This section searches 11 films that contain selenium for an ionisation energy of 5.594 eV ± 0.070 eV. Calculations use PBEsol in VASP, one candidate at a time.

Values of the band gap, known from earlier calculations, are:

| candidate | crystal structure | film | band gap (eV) |
|---|---|---|---|
| Cd4TeSeS2(010) | Cm | 10.7 Å | 1.4 |
| Sc2SeSO(11-20) | P6_3mc | 3.6 Å | 1.9 |
| KHgSe(001) | – | 7 Å, K at the surface | 0.9 |
| ZnCdSeS(11-20) | R3m | 4.1 Å | 2.2 |
| Zn5TeSeS3(100) | Imm2 | 7.9 Å | 1.5 |
| Cd3TeSeS(010) | Cm | 6.5 Å | 1.6 |
| PdPtSe4(010) | P2_1/c | 5.9 Å | 1.0 |
| Cd2SeS(010) | Pmc2_1 | 14.6 Å | 1.0 |
| Mg2SeS(100) | Pmmn | 7.5 Å | 1.5 |
| Gd2SeO2(11-20) | P-3m1 | 5.8 Å | 1.3 |
| MgZnSe2(11-20) | P3m1 | 4.1 Å | 2.9 |

Among films that contain selenium, a larger band gap has mostly gone with a higher ionisation energy in earlier results, and the search uses this.

The search starts with Gd2SeO2(11-20), which gives 4.103 eV. The result falls short of the target. The next choice, ZnCdSeS(11-20), has a larger band gap of 2.2 eV and gives 5.902 eV. Fitting a straight line to the last two points gives a band gap of about 2.0 eV. Sc2SeSO(11-20), at 1.9 eV, is the nearest match left. It yields 5.936 eV. Sc2SeSO(11-20) does not follow the rule of thumb: its result lies further from the target. Band gap alone does not determine the outcome. Since the value is above the target, Cd3TeSeS(010) is chosen for its smaller band gap (1.6 eV). Result: 5.567 eV. This crystal is the one that was looked for.